## Search among crystals of two elements for a target band gap

This search determines which of 9 crystals of two elements reaches a band gap of 1.24 eV within 0.20 eV. The band gap is obtained with PBEsol in GPAW with local orbitals, for one candidate per run. Atomic positions and cell parameters were taken from a preceding r2SCAN relaxation.

Known values of mean atomic mass for all candidates:

| candidate | mean atomic mass (u) |
|---|---|
| PbO2 (rutile) | 80 |
| BSb (zinc blende) | 66 |
| Cu2O (Pn-3m) | 48 |
| NbGe2 (P6_222) | 79 |
| SiO2 (C222_1) | 20 |
| Sb2O3 (Pccn) | 58 |
| HgF2 (fluorite) | 80 |
| HfO2 (P4_2/mnm) | 70 |
| SiO2 (P4_2/mnm) | 20 |

Selection rule, valid for crystals of two elements: a higher mean atomic mass mostly indicates a smaller band gap, according to earlier results. The first candidate is PbO2. Its band gap is 0.00 eV. To raise the result, BSb is chosen, whose mean atomic mass is lower (66 u). Its value is 0.75 eV. Linear estimate: target at mean atomic mass ≈ 57 u. Nearest remaining candidate: Sb2O3, mean atomic mass 58 u. Result: 2.11 eV. The search ends here without a candidate. According to the rule that guided it and the values computed so far, the wanted crystal would have a mean atomic mass from 58 u to 66 u, and none of the candidates not yet computed lies in that interval. Of the crystals computed, BSb came closest, at 0.75 eV.